Finding the share of Ni replaced by Co at which the net spin moment per atom of YNi5 (P6/mmm) is 0.833 μB, within 0.050 μB, took several PBE calculations in VASP 6.6.1, which I describe below. For the structures, I took the ones previously relaxed with PBEsol. The settings open to us are 0, 20, 60, 80 and 100 %, and no other values can be run.

My starting point was 100 %, and the result there was 1.141 μB.

Because the run at the end of the range already gave too high a value, the remaining candidates all lay on one side of it. Of those, 60 % was next, and it gave 0.802 μB. Since this lies within the tolerance, the search was complete after two runs.